The shear strain between [110] and [001] giving a mean nearest-neighbour distance of 2.4452 Å ± 0.0005 Å for BaSrCu2S2F2 (P4mm) is sought. Runs are made with PET-MAD-S 1.6 in UPET. Runs are possible only at the following settings: 0, +1.2, +2.4 and +3.6 %.

Starting at 0 %, a value of 2.4500 Å is found. The first run was made at an end of the available range and gave a value that was too high, so only settings on one side remain. +1.2 % was run next and gave 2.4449 Å. The result lies within the tolerance of the target, so the search was ended after two runs.